**Pressure needed to reach a target refractive index at 193 nm in PbS (Cmcm)**

We look for the pressure at which the refractive index at 193 nm of PbS (Cmcm) equals 1.311, allowing a tolerance of 0.007. The answer comes from calculations with r2SCAN+rVV10 (shifted to the HSE06 gap) in VASP. For this question, results exist at 0, 2, 4, 6 and 8 GPa only.

A first calculation at 0 GPa yields 1.209. Run one used an extreme setting and fell short of the target. With only one direction left to try, 4 GPa came next and gave 1.278.

A linear estimate from the last two results puts the target near 5.9 GPa. We run the closest available setting, 6 GPa, and obtain 1.312. This is close enough to 1.311 to stop, after three runs in total.